### Selecting from crystals that contain silver by density

Which of 10 crystals that contain silver has a density of 7.1 g/cm³, within 0.2 g/cm³? The density is calculated with PET-OMAD-S in UPET, one candidate at a time. The table below lists the mean atomic mass of each candidate, which is already known.

\begin{tabular}{lr}
\hline
candidate & mean atomic mass (u) \\
\hline
CdAg5Pb2 (Pmm2) & 133.3 \\
Ag3Rh (Cu3Au type) & 106.6 \\
BaScAg2Sb4 (P4mm) & 110.6 \\
AgPt (Pmmm) & 151.5 \\
HfAgSn (P-62m) & 135.0 \\
AgAuSn8 (C222) & 125.5 \\
Cs2InAgBr3Cl3 (Cmcm) & 83.5 \\
Ag2Se (Pn-3m) & 98.2 \\
Al2Cu5Ag (R-3m) & 59.9 \\
Ag2AuSn (Pmm2) & 132.9 \\
\hline
\end{tabular}

Earlier results for crystals that contain silver show that those with a higher mean atomic mass mostly have a higher density. This guides the choice.

With AgPt as the starting point, the result is 16.0 g/cm³.

Above target, so the search moves to a lower mean atomic mass: Cs2InAgBr3Cl3 at 83.5 u gives 4.5 g/cm³.

Drawing a straight line through the last two points suggests a mean atomic mass of roughly 98.9 u, so Ag2Se (98.2 u) is next. It gives 5.6 g/cm³.

From the last two results, a straight line points to a mean atomic mass near 118.2 u. Running AgAuSn8, at 125.5 u, gives 8.4 g/cm³.

Linear estimate: a mean atomic mass near 112.8 u. The closest remaining candidate is BaScAg2Sb4 at 110.6 u, which yields 7.2 g/cm³.

The search ends here, after five runs: this crystal meets the target, 7.1 g/cm³.